Using PBE in GPAW, we search for the biaxial strain in the (0001) plane at which the minimum direct gap of LaAl2BiO6 (R32) equals 2.88 eV within 0.01 eV. The settings you can choose from are -1.5, -0.75, 0, +0.75 and +1.5 %, and nothing in between can be run.

Starting at 0 %, we obtain 2.76 eV.

The result is too low, but a single run cannot tell us which way to move. A second run at -1.5 % gives 2.89 eV. That is close enough to the target of 2.88 eV, and we stop after two runs.